Goal: find which of 11 crystals of space group P-43m comes to a mean nearest-neighbour distance of 1.974 Å, within 0.030 Å. I ran r2SCAN+SOC in the unnamed code, one candidate after another.

For each candidate the mean atomic mass is already known and given here.

```
candidate  mean atomic mass (u)
Al4PN3                    22.62
ScGa3N4                   38.77
Al3BP4                    26.96
VAg3Te4                  110.62
Cu3AsS4                   49.23
Li3VTe4                   72.77
Ti3TaC4                   46.57
Si3Ge4Sn                  61.69
In7Au4Pd                 141.50
Ta3SiGe4                 107.68
In7CuAu4                 137.93
```

Earlier results for crystals of space group P-43m show that those with a higher mean atomic mass mostly have a larger mean nearest-neighbour distance. I used this to guide the choice. The first candidate is In7CuAu4, and its mean nearest-neighbour distance comes out as 2.776 Å. To bring the value down I chose Al3BP4, with a lower mean atomic mass (26.96 u). It gives 2.173 Å. Above the target, so I went to a lower mean atomic mass. Al4PN3 (22.62 u) gives 1.992 Å. That is close enough to 1.974 Å, so the search ends with this crystal.